Out of 11 crystals that contain indium, we look for a crystal whose density comes to 2.8 g/cm³, allowing 0.1 g/cm³. Its density is computed candidate by candidate with GFN1-xTB in tblite. For each candidate, the mean atomic mass is known in advance, as shown in the following table.

```
candidate           mean atomic mass (u)
GaIn4As2P3 (Cm)                       77
InB5P6 (Amm2)                         30
Al2Ga3InAs6 (C222)                    69
AlGa3In2As3P3 (Cm)                    65
GaIn3P4 (P3m1)                        67
Ga2In5SbAs6 (R3m)                     92
Al2Ga3InP6 (C2)                       47
AlGa4InAs6 (Cm)                       73
In4As3P (Pc)                          89
InB3As4 (P-43m)                       56
Ga2InAs3 (P6_3mc)                     80
```

For crystals that contain indium, earlier results suggest that the mean atomic mass and the density tend to rise together: a higher mean atomic mass mostly comes with a higher density. This guides the choice of candidates. Our first calculation is for AlGa3In2As3P3, and it returns a density of 4.6 g/cm³. That result is too high, so a crystal with a lower mean atomic mass comes next: InB5P6, whose mean atomic mass is 30 u. It gives 2.8 g/cm³. Because this result meets the target of 2.8 g/cm³ within the tolerance, this crystal is the one the search was after.